Search among crystals that contain fluorine for a crystal with a set minimum direct gap

Among 14 crystals that contain fluorine, a crystal with a minimum direct gap of 9.8 eV, within 0.3 eV, is sought. Candidates are calculated one after the other with HSE06@PBE in GPAW. The structures used here had been relaxed beforehand with r2SCAN+D3(BJ). The table below lists the known mean atomic mass of each candidate.

```
candidate  structure  mean atomic mass (u)
AuAsF4          Cmmm                  58.0
AsF5        P6_3/mmc                  28.3
Li2MgCdF6     P4/mmm                  26.5
SnH4N2F2        C2/m                  21.0
GaAuF4          Cmmm                  57.1
BaPbF4        P4/nmm                  70.1
SbF5        P6_3/mmc                  36.1
BiF5        P6_3/mmc                  50.7
LiF           I4/mmm                  13.0
PF5         P6_3/mmc                  21.0
K2CdBr2F2     P4/mmm                  55.5
AuBiF4          Cmmm                  80.3
HgF           I4/mmm                 109.8
AuSbF4          Cmmm                  65.8
```

For crystals that contain fluorine, it is known from earlier results that a higher mean atomic mass mostly goes with a smaller minimum direct gap. Candidates are chosen with this in mind.

1. A first calculation was made for AuBiF4, giving 1.8 eV.
2. The value is too low. The search moves to a lower mean atomic mass. For LiF, with 13.0 u, the result is 9.8 eV.

With this result, the crystal sought is identified, and the search is stopped.